Finding a crystal with a given effective electron mass among crystals that contain aluminium

Which of 8 crystals that contain aluminium has an effective electron mass of 0.32 mₑ, within 0.02 mₑ? Calculations in SIESTA with RPBE answer this, one candidate after another. The geometries come from an earlier relaxation with PBE, a separate method.

The following table lists the band gap of the candidates. Each value is taken from earlier calculations.

```
candidate,structure,band gap (eV)
La2LuAlO6,P4/mmm,1.4
Al2GaInO6,Cm,2.3
Al2Ga4As3P3,P3m1,1.0
Al2In4As3P3,P3m1,0.6
Al3GaIn2N6,P31m,1.6
Al2AsP,Pm,1.4
Al3Ga2BN6,P3m1,3.0
SrZrAl2O6,Imm2,3.5
```

We use a rule from earlier results for crystals that contain aluminium. In these crystals, the effective electron mass mostly rises with the band gap. So a larger band gap points to a larger effective electron mass. The search begins with Al3GaIn2N6, which gives 0.18 mₑ. This is below the target. A larger band gap should help. Al2GaInO6 has a band gap of 2.3 eV, and its result is 0.30 mₑ. This is within the tolerance of the target. This crystal is the one we were looking for.